Using VASP with HSE06, we calculate the minimum direct gap of 8 crystals with the half-Heusler structure that contain antimony one at a time until one comes within 0.1 eV of 2.6 eV. The crystal structures had been relaxed beforehand with r2SCAN. Below we list the mean atomic mass, which is already available for all candidates.

```
candidate  mean atomic mass (u)
LiZnSb                       65
TaRuSb                      135
NaSrSb                       77
YPdSb                       106
ScNiSb                       75
TaFeSb                      120
HfRhSb                      134
ScPdSb                       91
```

For crystals with the half-Heusler structure that contain antimony, a higher mean atomic mass has mostly gone along with a larger minimum direct gap in earlier results. That trend guides which candidate to try. The search opens with NaSrSb, and its minimum direct gap is 2.2 eV. That is too low, so we turn to a crystal with a higher mean atomic mass: YPdSb, whose mean atomic mass is 106 u. It gives 1.4 eV. This moves away from the target despite the rule of thumb, a reminder that the mean atomic mass is only a rough guide. We continue with YPdSb set aside. With the result below the target, we try HfRhSb, whose mean atomic mass of 134 u is higher. Its result is 2.2 eV. Too low, so a higher mean atomic mass is called for. The next choice is TaRuSb, at 135 u, and it yields 2.6 eV. That settles it: this is the crystal the search set out to find.